Here is the question. At which biaxial strain in the (001) plane does the mean nearest-neighbour distance of ZnCdTe2 (Pmn2_1) reach 2.7486 Å, within 0.0020 Å? We answer it with MACE-MPA-0 calculations in MACE 0.3.16. The catch is that runs exist for -1, 0, +1 and +2 % and for nothing in between.

Start with 0 %. The value comes out at 2.7376 Å. The value came out too low. What we know is that stretching a crystal usually moves its atoms apart. So +2 % is the sensible next step. It gives 2.7550 Å. From a straight line through the last two runs, the target sits at roughly +1.3 %. Running at +1 %, the closest option, gives 2.7493 Å. That result falls inside the tolerance. The search ends here, with three runs in total.